Crystals of space group P3m1 that contain tellurium: which one has the wanted formation energy

The target is a formation energy of -0.434 eV/atom, with a tolerance of 0.020 eV/atom. There are 13 crystals of space group P3m1 that contain tellurium to choose from. Each formation energy comes from a SevenNet-0+D3(BJ) calculation in SevenNet 0.13.0. Each candidate has a known mean nearest-neighbour distance from previous calculations. The table shows these values.

| candidate | mean nearest-neighbour distance (Å) |
|---|---|
| Ga2In2TeSe3 | 2.601 |
| Zn4TeSeS2 | 2.395 |
| CaZnCdTe3 | 2.781 |
| MgHgTe2 | 2.790 |
| Mg4TeSeS2 | 2.503 |
| In4TeSeS2 | 2.640 |
| GaBi5Te5Se4 | 2.957 |
| Sb2TeSe | 2.943 |
| HgCdTe2 | 2.831 |
| Bi5SbTe6 | 3.076 |
| Al4TeSeS2 | 2.428 |
| Ga3InTe2Se2 | 2.564 |
| Ga4TeSeS2 | 2.438 |

Earlier results for crystals of space group P3m1 that contain tellurium show a trend. Those with a larger mean nearest-neighbour distance mostly have a higher formation energy. This trend guides the choice of candidates.

Candidate one is Al4TeSeS2. Its calculated formation energy is -0.636 eV/atom.

The value is too low. The next crystal, Ga2In2TeSe3, has a larger mean nearest-neighbour distance of 2.601 Å. The result is -0.452 eV/atom.

This matches the target of -0.434 eV/atom within the tolerance. The search ends with this crystal.